Goal: an in-plane stress of 5.554 GPa for Ta2C (CdI2 type), within 1.000 GPa, by varying the biaxial strain in the (0001) plane. All runs use MS2 in VASP 6.6.1. Only the settings -2, -1, +1 and +2 % are available for runs.

The search starts at -1 % with a result of -6.103 GPa.

It is known that more stretching needs more tensile stress. As the value so far is too low, +1 % is chosen next and yields 5.628 GPa.

This meets the target 5.554 GPa within the tolerance. The search ends here, after two runs.